We search 12 crystals of four elements for one with a maximum zone-centre phonon frequency without LO shift of 560.40 cm⁻¹, within 20.00 cm⁻¹, computing candidates one by one with PET-OMat-S in UPET. The table below lists the mean nearest-neighbour distance for each candidate, as known from earlier calculations.

| candidate | structure | mean nearest-neighbour distance (Å) |
|---|---|---|
| Si3Ge3SnC | R3m | 2.190 |
| Ti4NbCrN6 | P-3m1 | 2.117 |
| AlInAg2Te4 | I-4 | 2.724 |
| Mg3Hg3Te5Se | P3m1 | 2.802 |
| Sc4MnZnSe8 | F-43m | 2.570 |
| La2CuIrSb4 | P-4m2 | 2.957 |
| CdPbTeSe | R3m | 3.007 |
| AlGa2Sb2As | Imm2 | 2.563 |
| BaTi2PbS6 | P4/mmm | 2.591 |
| ZnCd2TeSe2 | Immm | 2.822 |
| Sr2PtTeO6 | I4/m | 2.183 |
| Fe2Co2NiPt | Amm2 | 2.528 |

Among crystals of four elements, a larger mean nearest-neighbour distance has mostly gone with a lower maximum zone-centre phonon frequency without LO shift in earlier results, and the search uses this as a guide. We start with AlInAg2Te4, which gives 286.12 cm⁻¹. Below target, so we choose a smaller mean nearest-neighbour distance. Si3Ge3SnC (2.190 Å) gives 543.22 cm⁻¹. That matches the target of 560.40 cm⁻¹, and the search among crystals stops here.